**Target shear modulus among crystals with the cubic perovskite structure that contain bromine**

A shear modulus of 6.52 GPa, within 0.30 GPa, is looked for among 8 crystals with the cubic perovskite structure that contain bromine. Candidates are calculated singly with PBEsol in GPAW 26.7.0.

For reference, mean nearest-neighbour distance is listed below for all candidates, taken from calculations made earlier.

```json
[
  {"candidate": "CsPbBr3", "mean nearest-neighbour distance (Å)": 3.174},
  {"candidate": "CsCdBr3", "mean nearest-neighbour distance (Å)": 2.966},
  {"candidate": "CsScBr3", "mean nearest-neighbour distance (Å)": 2.897},
  {"candidate": "RbCdBr3", "mean nearest-neighbour distance (Å)": 2.951},
  {"candidate": "TlPbBr3", "mean nearest-neighbour distance (Å)": 3.150},
  {"candidate": "KPbBr3", "mean nearest-neighbour distance (Å)": 3.172},
  {"candidate": "LiPbBr3", "mean nearest-neighbour distance (Å)": 3.160},
  {"candidate": "RbPbBr3", "mean nearest-neighbour distance (Å)": 3.168}
]
```

For crystals with the cubic perovskite structure that contain bromine, earlier results indicate that the shear modulus is mostly lower when the mean nearest-neighbour distance is larger. This trend was applied when selecting candidates.

RbCdBr3 is calculated first, and its shear modulus comes out as 12.61 GPa. The value lies above the target, and a candidate with a larger mean nearest-neighbour distance is taken: TlPbBr3 (3.150 Å), which gives 6.70 GPa. This crystal is therefore the one that was sought, and the search ends after two runs.